### Search over biaxial strain in the (001) plane for the target mean nearest-neighbour distance of Ba2NbFeO6 (P4/mmm)

Runs with CHGNet 0.3.0 in the chgnet package determine at which biaxial strain in the (001) plane the mean nearest-neighbour distance of Ba2NbFeO6 (P4/mmm) equals 2.1927 Å, within 0.0020 Å. The available runs cover -3, -1.5, 0, +1.5 and +3 % and no other settings.

We start at 0 % and obtain 2.1802 Å. The value so far is too low. Since stretching a crystal usually moves its atoms apart, the search moves to +3 %, which gives 2.2043 Å. A straight line through the two latest results meets the target near +1.6 %, so the next run uses +1.5 % and returns 2.1919 Å. The result matches the target of 2.1927 Å within the tolerance, and the search stops after three runs.

For reference, the following table lists the runs described above in chronological order.

```
strain (%)  mean nearest-neighbour distance (Å)
0                                        2.1802
3                                        2.2043
1.5                                      2.1919
```